Using LDA in VASP 6.6.1, we calculate the volume per atom of 10 crystals that contain osmium one at a time until we find one that reaches 14.15 Å³ within 0.20 Å³. The mean atomic mass of each candidate is known beforehand and is listed below.

| candidate | structure | mean atomic mass (u) |
|---|---|---|
| Li5Os3 | Im-3m | 75.67 |
| Li3Os | Cmmm | 52.76 |
| YOs2Si2 | I4/mmm | 105.11 |
| Al5Os3 | R-3m | 88.20 |
| HfOs | CsCl type | 184.36 |
| TiOs | CsCl type | 119.05 |
| Li5Os3 | I4/mmm | 75.67 |
| PdOs | CsCl type | 148.32 |
| ZrOs3 | Cu3Au type | 165.48 |
| ZrOs | CsCl type | 140.73 |

Our choice is guided by earlier results for crystals that contain osmium, in which a higher mean atomic mass mostly went along with a larger volume per atom. Our first choice is Li5Os3 (Im-3m), for which we obtain 11.58 Å³. As the last result is too low, we pick PdOs, whose mean atomic mass of 148.32 u is higher, and find 14.11 Å³. This crystal thus meets the target of 14.15 Å³ within the tolerance, and the search is complete after two runs.